Calculations with PBEsol in Quantum ESPRESSO 7.5 serve to locate the pressure at which CaCrO4 (I4_1/amd) reaches a volume per atom of 12.792 Å³, within 0.060 Å³. The available settings were limited to 0, 2.5, 5 and 10 GPa.

The search begins at 0 GPa, with a result of 13.508 Å³. It is known that pressure lowers the volume per atom. With the current value too high, this points to 5 GPa, and the result there is 12.778 Å³. That result lies close enough to 12.792 Å³, so no further run is needed. Interpolation between the runs puts the setting for exactly 12.792 Å³ at about 4.90 GPa.